# The biaxial strain in the (0001) plane needed for a target in-plane stress in Te (P3_121)

The question for this entry: at which biaxial strain in the (0001) plane does the in-plane stress of Te (P3_121) reach −0.111 GPa, within 0.020 GPa? We answer it with r2SCAN calculations in GPAW 26.7.0. Runs are possible only at -1, -0.5, +0.5 and +1 %.

The first run, at +1 %, gives 0.156 GPa. The value so far is too high. Since more stretching needs more tensile stress, the next setting to try is +0.5 %, which gives 0.081 GPa. A straight line through the last two runs reaches the target at about −0.78 %. The nearest setting we can use is −1 %, and it gives −0.182 GPa. Drawing a straight line through the last two points puts the target near −0.60 %. So we go to −0.5 %, which gives −0.061 GPa. The search ends without a match. The target of −0.111 GPa lies between the results for −1 % and −0.5 %, which are neighbouring settings, but neither result is within the tolerance. The closer one is −0.5 %, with −0.061 GPa. A straight line between the two results reaches the target at about −0.71 %.